Looking through crystals that contain nitrogen for the right minimum direct gap

My goal was to find, among 11 crystals that contain nitrogen, one whose minimum direct gap comes to 4.417 eV within 0.100 eV. I ran r2SCAN calculations in VASP 6.6.1 for one candidate at a time. The atomic positions and cells were taken from a prior r2SCAN+D3(BJ) relaxation.

I already had the mean atomic mass for all of them:

```
candidate       mean atomic mass (u)
LiC2N3 (Cmcm)                  12.16
GaB3N4 (Imm2)                  19.77
B2PN (Cmm2)                    16.65
AlBAsN (P-6m2)                 31.68
B2AsN (Cmm2)                   27.64
AgC2N3 (Cmcm)                  28.99
GaN5O14 (I-4)                  18.19
AlB2N3 (R32)                   15.10
AlB4As2N3 (Cm)                 26.21
AlBPN (P-6m2)                  20.69
AlB5N6 (P-62m)                 13.76
```

For crystals that contain nitrogen, previous results suggest that a higher mean atomic mass tends to mean a smaller minimum direct gap, and I picked candidates accordingly. The first crystal I calculated was GaN5O14, which gave 2.060 eV. As the last result was too low, the search moved to a lower mean atomic mass and took AlB5N6 (13.76 u), giving 4.469 eV. That makes this the crystal I was after, matching 4.417 eV closely enough.